This section searches 11 crystals of space group Imm2 for one with a minimum optical phonon frequency of 53.04 cm⁻¹, to within 4.00 cm⁻¹. Candidates are calculated one at a time with PBEsol in VASP 6.6.1. The mean atomic mass of every candidate is already known and is listed in the following table.

```
candidate    mean atomic mass (u)
Al3In2As4P                   64.1
Mg2Zn2CdTe5                  93.0
B7As2P3N2                    24.7
In5As4P                      90.5
Al2B3As2P3                   32.9
Ga2In3As5                    85.9
GaB2P3                       30.7
Al3As2P                      43.6
GaSb2As2P                    82.3
TiMoP2                       51.4
CdHg2Te2S                   133.5
```

Among crystals of space group Imm2, earlier results show that those with a higher mean atomic mass mostly have a lower minimum optical phonon frequency. This trend guided the choice of candidates. As a starting point, Ga2In3As5 is calculated, giving a minimum optical phonon frequency of 45.10 cm⁻¹. This is too low, so a crystal with a lower mean atomic mass is tried next: GaSb2As2P, whose mean atomic mass is 82.3 u. It gives 52.26 cm⁻¹. Since this lies within the tolerance, the crystal in question is the one sought, and the search stops after two runs.